How the pressure can bring ZrCo6Si3Ge3 (P-6m2) to a wanted volume per atom

The aim of this part is to find the pressure at which the volume per atom of ZrCo6Si3Ge3 (P-6m2) reaches 12.071 Å³, to within 0.020 Å³, using PET-OMAD-S calculations in UPET 0.3.1. Only the settings 0, 1.5, 3 and 6 GPa were available for the runs.

I started with a run at 0 GPa, which gives 12.246 Å³. It is known that pressure lowers the volume per atom. As the current value was too high, this pointed towards 3 GPa, and that run returned 12.059 Å³. That is within the tolerance, so this run concluded the search. Interpolation between the runs places exactly 12.071 Å³ at roughly 2.81 GPa.